## Target ionisation energy among films with (110) faces

Among 16 films with (110) faces, a crystal with an ionisation energy of 5.349 eV, within 0.200 eV, is sought. Each candidate is calculated in turn with r2SCAN+rVV10 using the unnamed plane-wave code.

The band gap of each candidate is known from earlier calculations and is listed below.

| candidate | crystal structure | film | band gap (eV) |
|---|---|---|---|
| Cu4SeO(110) | P-43m | 6.6 Å | 0.723 |
| PbSe(110) | rock salt | 8.8 Å | 1.344 |
| Mn2As2O7(110) | C2/m | 5.2 Å | 2.045 |
| NaGe2N3(110) | Cmc2_1 | 15.1 Å | 2.610 |
| Cs2PtH2Br4(110) | – | 8 Å, H at the surface | 2.800 |
| AlWO4(110) | C2/m | 14.5 Å | 1.083 |
| AlN(110) | zinc blende | 4.6 Å | 2.039 |
| SrGeF6(110) | Fm-3m | 8.9 Å | 5.522 |
| PbS(110) | rock salt | 10.4 Å | 0.175 |
| Cs2SiF6(110) | Fm-3m | 9.4 Å | 7.405 |
| ScInN2(110) | P4/mmm | 4.5 Å | 0.269 |
| Y2Si2O7(110) | C2/m | 10.7 Å | 4.806 |
| Cs3AlF6(110) | Fm-3m | 9.8 Å | 5.711 |
| YScInN3(110) | I4mm | 7.0 Å | 1.198 |
| LuVO4(110) | I4_1/amd | 7.5 Å | 3.012 |
| CaF2(110) | fluorite | 3.8 Å | 6.819 |

The choice of candidates follows a trend seen in earlier results for films with (110) faces, where a larger band gap mostly goes with a higher ionisation energy.

Candidate 1 is LuVO4(110), and the result is 7.875 eV.

Since the value exceeds the target, a crystal with a smaller band gap is chosen next. This is PbS(110), at 0.175 eV, which gives 4.435 eV.

Drawing a straight line through the two latest results gives a band gap of roughly 0.929 eV. Among the candidates left, AlWO4(110) (1.083 eV) is closest and gives 5.619 eV.

A straight line through the last two results puts the target at a band gap of about 0.876 eV. Of the remaining candidates, Cu4SeO(110) comes nearest (0.723 eV) and gives 5.290 eV.

Cu4SeO(110) meets the target with 5.290 eV, after four runs.